### Matching a target minimum direct gap within crystals of space group P6_3mc

A crystal is sought among 13 crystals of space group P6_3mc whose minimum direct gap lies within 0.10 eV of 1.79 eV. The candidates are calculated in turn with PBEsol, run in VASP.

The search is guided by the mean atomic mass, which is known for all candidates:

| candidate | mean atomic mass (u) |
|---|---|
| Ga2InN3 | 49.38 |
| MgHgTe2 | 120.02 |
| Mg2Ti3O8 | 24.63 |
| VAlO4 | 23.65 |
| Al3As2P | 43.63 |
| AlGa2P3 | 43.23 |
| Mg2ZnO3 | 27.00 |
| AlGa2As3 | 65.20 |
| AlGa2N3 | 34.74 |
| AlGa2Sb3 | 88.62 |
| CsHgBr3 | 114.64 |
| CuSeCN | 42.13 |
| Zn2CdSe3 | 80.01 |

For crystals of space group P6_3mc, earlier results suggest that a higher mean atomic mass usually comes with a smaller minimum direct gap, so the choice follows that trend. The first candidate is MgHgTe2. Its minimum direct gap comes out as 0.25 eV. The last value is too low. Choosing a lower mean atomic mass leads to AlGa2As3, with a mean atomic mass of 65.20 u, which gives 0.70 eV. Since the value falls short of the target, we turn to a crystal with a lower mean atomic mass, Mg2ZnO3 (27.00 u). Its result is 2.00 eV. The last two points, taken on a straight line, give about 33.17 u as the mean atomic mass for the target. The nearest remaining crystal is AlGa2N3, at 34.74 u, and it yields 2.48 eV. With AlGa2N3, the value went in the wrong direction. The mean atomic mass evidently does not decide the result on its own, and the search goes on. Since the value exceeds the target, we turn to a crystal with a higher mean atomic mass, Ga2InN3 (49.38 u). Its result is 0.55 eV. Joining the last two results by a straight line gives a mean atomic mass of about 39.97 u for the target. Among those left, CuSeCN is closest, at 42.13 u, and it gives 1.82 eV. The search ends here after six runs: this crystal meets the target.